Searching crystals of space group I-4m2 for a given density

Here we look for a crystal among 16 crystals of space group I-4m2 with a density of 3.211 g/cm³, within 0.200 g/cm³, calculating the density with SCAN in VASP candidate by candidate. Each candidate's mean atomic mass is already available, as listed here.

```
candidate	mean atomic mass (u)
AlIn2As3	80.2
CsAlF4	39.3
GaPb	138.5
ZrHfSi2O8	37.8
Ge5Sn2Pb3	122.2
KAlF4	23.7
ZrNiRuSi2	61.4
PtSi	111.6
Al2GaAsP2	43.4
Al2InSb3	89.0
ZrHfGe2O8	45.2
Al2InAs3	65.6
Si2SnC3	35.2
KGaF4	30.8
Ge5SnPb4	131.1
Al2InP3	43.6
```

Earlier results for crystals of space group I-4m2 show that those with a higher mean atomic mass mostly have a higher density, which helps guide the choice.

The first crystal calculated is CsAlF4. Its density is 3.458 g/cm³. Since the result is above the target, a crystal with a lower mean atomic mass comes next. Si2SnC3, at 35.2 u, gives 4.845 g/cm³. Si2SnC3 breaks the rule of thumb, moving away from the target. So the mean atomic mass is only a rough guide, and the search goes on from here. Since the result is above the target, a crystal with a lower mean atomic mass comes next. KAlF4, at 23.7 u, gives 2.638 g/cm³. From a straight line through the last two points, the target corresponds to a mean atomic mass of roughly 26.7 u. Among the remaining crystals, KGaF4 with 30.8 u comes closest. It gives 3.333 g/cm³. This is the crystal that was being looked for, so the search ends here.